We look for the strain along [110] under uniaxial stress that brings the volume per atom of CeO2 (fluorite) to 13.154 Å³ within 0.007 Å³, calculating with PBEsol in VASP. The possible settings for a run are limited to 0, +0.8, +1.6 and +2.4 %, so the answer has to be found among these values.

Run 1 is made at +1.6 %. It gives 13.175 Å³. Because stretching a crystal usually gives it more volume, a result that is too high tells us which side to search next. The protocol takes 0 % and obtains 13.105 Å³. The last two runs, joined by a straight line, point to roughly +1.12 %. The closest setting that can be used is +0.8 %, and it yields 13.140 Å³. The target of 13.154 Å³ is bracketed by the neighbouring settings +0.8 % and +1.6 %, but it is reached by neither of them within the tolerance. The smaller deviation belongs to +0.8 %, with 13.140 Å³. Drawing a straight line between the two results, the target would lie at about +1.12 %.